Among 10 films with (11-20) faces, we look for a surface energy of 2.18 J/m², to within 0.07 J/m², running r2SCAN in the unnamed plane-wave code for one candidate after another. Known values of the mean nearest-neighbour distance, from earlier calculations, for each candidate:

| candidate | crystal structure | film | mean nearest-neighbour distance (Å) |
|---|---|---|---|
| Ga5As2P3(11-20) | R3m | 7.9 Å | 2.35 |
| Al2PN(11-20) | P3m1 | 5.2 Å | 1.96 |
| CaSiGe(11-20) | R3m | 11.8 Å | 2.61 |
| LiSbO3(11-20) | R-3 | 10.4 Å | 1.96 |
| CoAs2O6(11-20) | P-31m | 7.2 Å | 1.80 |
| NaLiCl2(11-20) | R-3m | 5.6 Å | 2.54 |
| TiB2(11-20) | P6/mmm | 9.1 Å | 1.93 |
| Hf2AlN(11-20) | P6_3/mmc | 7.9 Å | 2.30 |
| ZnCdSe2(11-20) | P3m1 | 8.2 Å | 2.46 |
| Ta2CS(11-20) | R-3m | 8.1 Å | 2.24 |

Guiding the choice is a trend from earlier results for films with (11-20) faces: those with a larger mean nearest-neighbour distance mostly have a lower surface energy.

For CaSiGe(11-20), the first candidate, the surface energy is 1.02 J/m². That is too low, so a crystal with a smaller mean nearest-neighbour distance is next: Hf2AlN(11-20), whose mean nearest-neighbour distance is 2.30 Å. It gives 2.16 J/m². This is the crystal that was looked for. It meets 2.18 J/m², and the search needed two runs.